Runs with PBE in VASP are used to determine the biaxial strain in the (110) plane at which BaO2 (I4/mmm) has a maximum zone-centre phonon frequency without LO shift of 867.4 cm⁻¹, within 1.0 cm⁻¹. The settings open to calculation are limited to -2, -1, 0, +1 and +2 %.

Starting at +1 %, the result is 873.9 cm⁻¹. The result exceeds the target, and a second point is needed to see which way to go. At 0 % the value is 880.8 cm⁻¹. A straight line through the last two runs reaches the target at about +1.9 %. The nearest available setting is +2 %, which gives 867.9 cm⁻¹. As this is within the tolerance around the target, the search ends.

For reference, the runs are summarised here in the sequence in which they were made.

| strain (%) | max. phonon at Γ, no LO shift (cm⁻¹) |
|---|---|
| 1 | 873.9 |
| 0 | 880.8 |
| 2 | 867.9 |